Adjusting the share of In replaced by Ga to obtain a chosen volume per atom for InP (zinc blende)

At which share of In replaced by Ga does the volume per atom of InP (zinc blende) come to 23.0 Å³, within 0.3 Å³? This is determined here by calculations with PBE, carried out in the unnamed plane-wave code. Runs can be performed at 0, 25, 50, 75 and 100 %, and at no settings in between.

The first run, at 25 %, gives 25.0 Å³. The result exceeds the target, and one run is not enough to tell which way to go. At 75 %, the second run yields 22.2 Å³. A linear estimate from the last two results places the target near 61 %, so the next run is at 50 %, the closest available setting. It yields 23.5 Å³. Both neighbouring settings, 50 % and 75 %, miss the tolerance, although the target of 23.0 Å³ lies between their results. The search therefore reports 50 % as the closest, with 23.5 Å³. Interpolating linearly between the two results gives an estimate of about 60 %.